**Finding the pressure at which BaCaW2O8 (I-4) reaches a target minimum direct gap**

The task is to find the pressure at which BaCaW2O8 (I-4) has a minimum direct gap of 6.85 eV, to within 0.01 eV. Calculations with PBE0@PBE, performed in GPAW 26.7.0, provide the answer. The crystal structures had been relaxed with r2SCAN before these calculations. Each run must use one of the following settings: 0, 5, 10 and 15 GPa.

The run at 0 GPa serves as a starting point and gives 6.87 eV.

An initial value above the target, obtained at the limit of the range, left settings on only one side to try. Next was 10 GPa: 6.81 eV.

The last two runs suggest, by a linear estimate, a setting of about 3.3 GPa. The closest one available is 5 GPa, and it yields 6.85 eV.

This agrees with the target of 6.85 eV within the tolerance, which concludes the search after three runs.